## Which of the crystals that contain niobium has the wanted formation energy?

We look for a crystal among 10 crystals that contain niobium whose formation energy is -0.7580 eV/atom, within 0.0200 eV/atom. The formation energy is calculated with PBE+D3(BJ), using VASP 6.6.1, for one candidate after the other.

The mean nearest-neighbour distance of each candidate is known from earlier calculations and is listed below.

```
candidate   structure  mean nearest-neighbour distance (Å)
Nb2Mo2Se7S       P3m1                                 2.54
NbVTeS3          P3m1                                 2.46
ScNbTe4         P-6m2                                 2.85
Nb2WMoS8           Cm                                 2.42
NbMoSe4          Pmmn                                 2.55
NbReS4          P-3m1                                 2.42
NbReMo2S8        P3m1                                 2.41
NbW3Te5Se3         Pm                                 2.64
NbSnS4           P2/m                                 2.49
NbVS4              Pm                                 2.38
```

The choice of candidate is guided by earlier results for crystals that contain niobium, in which a larger mean nearest-neighbour distance mostly came with a higher formation energy.

1. First, we calculate Nb2Mo2Se7S. The result is -0.7841 eV/atom.
2. The value falls short of the target, so we go to a larger mean nearest-neighbour distance. For NbMoSe4 (mean nearest-neighbour distance 2.55 Å), the result is -0.7564 eV/atom.

The search ends here, as this crystal matches what we were looking for.